**Change in volume per atom of SiGeO4 (Fmmm) as a function of pressure**

For SiGeO4 (Fmmm), the pressure is varied until the calculated change in volume per atom equals -3.4 % within 0.4 %. All runs use r2SCAN in VASP. Calculations are available only at the following settings: 4, 8, 12 and 16 GPa.

An initial run is made at 12 GPa and gives -8.6 %. The result lies below the target. To establish the direction, a second run is carried out at 16 GPa, which yields -11.2 %. Using a linear estimate from the last two runs, the target lies at about 4.0 GPa. The nearest available setting, 4 GPa, gives -3.2 %. This satisfies the tolerance, and the search is concluded.